A target Debye temperature among crystals of two elements

We ask which of 13 crystals of two elements has a Debye temperature of 232 K, within 20 K. We compute the Debye temperature for one candidate at a time with SevenNet-0+D3(BJ) in SevenNet. Known values of the mean nearest-neighbour distance, from earlier calculations, are listed for each candidate in the table.

```
candidate    structure  mean nearest-neighbour distance (Å)
GaN           wurtzite                                 1.95
Sn3N4           P6_3/m                                 2.05
KCl          rock salt                                 3.13
ZnSe       zinc blende                                 2.45
ZnO           P4_2/mnm                                 1.96
ZnO           wurtzite                                 1.99
TiO2          I4_1/amd                                 1.94
HgSe       zinc blende                                 2.68
HgS        zinc blende                                 2.57
ZnSe            P6_3mc                                 2.45
InN           wurtzite                                 2.17
KBr          rock salt                                 3.28
CdSe          wurtzite                                 2.65
```

Among crystals of two elements, those with a larger mean nearest-neighbour distance mostly have a lower Debye temperature, according to earlier results. The search uses this trend.

Our first candidate, ZnO (P4_2/mnm), yields 333 K. The value lies above the target, so we move to a larger mean nearest-neighbour distance. InN has 2.17 Å and gives 350 K. InN does not follow the trend. Its result moves away from the target, so the mean nearest-neighbour distance is not the sole guide. The search goes on. Since the value is above the target, we try HgS, with a larger mean nearest-neighbour distance of 2.57 Å. This gives 113 K. The result undershoots. A smaller mean nearest-neighbour distance should help, so we take ZnSe (zinc blende) (2.45 Å). It returns 244 K. This crystal is therefore the one sought, and the search ends.